## Which biaxial strain in the (100) plane gives Li2TaNbO6 (C2) the wanted band gap

The question here is which biaxial strain in the (100) plane brings the band gap of Li2TaNbO6 (C2) to 3.70 eV, within 0.01 eV. I ran PBEsol in VASP to find it. The available runs cover -1, 0, +1 and +2 % and nothing in between.

The run at 0 % comes out at 3.76 eV. Since the result is too high and one point gives no direction, I add a run at +1 %. It gives 3.80 eV. A linear estimate gives about -1.5 %. The nearest available setting is -1 %, and there the value is 3.70 eV. That is close enough, so no further runs were needed.

Below is the full set of runs mentioned above, from first to last.

```
strain (%)  band gap (eV)
0                    3.76
1                    3.80
-1                   3.70
```